Which of 11 crystals of space group Cmmm that contain oxygen has a net spin moment per atom of 0.18 μB? A deviation of up to 0.04 μB is accepted. The net spin moment per atom is computed with PBE in VASP, for one crystal after another.

The table below gives the known density of states near the Fermi level of each candidate. The values are taken from earlier calculations.

\begin{tabular}{lr}
\hline
candidate & DOS within 0.2 eV of the Fermi level (states/eV per atom) \\
\hline
VCrS2O2 & 0.43 \\
BaMn2O3 & 0.34 \\
TiNbO4 & 0.61 \\
VCrO4 & 0.36 \\
NbCrO4 & 0.16 \\
TiCrO4 & 0.28 \\
NbCrS2O2 & 0.40 \\
VGeO4 & 0.46 \\
CaMn2O3 & 0.41 \\
MnCrO4 & 0.30 \\
PtRuO4 & 0.58 \\
\hline
\end{tabular}

For crystals of space group Cmmm that contain oxygen, earlier results show a trend. Where the density of states near the Fermi level is higher, the net spin moment per atom is mostly smaller. The choice of candidates follows this trend.

The first calculation is for NbCrS2O2. The net spin moment per atom is 0.46 μB. The target is lower than this result. The next choice is VGeO4, whose density of states near the Fermi level is higher, at 0.46 states/eV per atom. It gives 0.16 μB. The target of 0.18 μB is met by this crystal. The search stops after two runs.